**Ba3Ti2SnO9 (P4/mmm): adjusting biaxial strain in the (100) plane to reach a set density**

Runs with rigid-ion Morse in LAMMPS 22 Jul 2025 search for the biaxial strain in the (100) plane that brings the density of Ba3Ti2SnO9 (P4/mmm) to 6.335 g/cm³, within 0.008 g/cm³. The available settings are 0, +0.8, +1.6 and +2.4 %, and nothing in between can be run.

At 0 %, the first result is 6.442 g/cm³. Current value: too high. It is known that stretching a crystal usually lowers its density. Accordingly, +1.6 % comes next and gives 6.334 g/cm³. This lies within the tolerance. Done in two runs. Interpolation between the runs puts exactly 6.335 g/cm³ at roughly +1.585 %.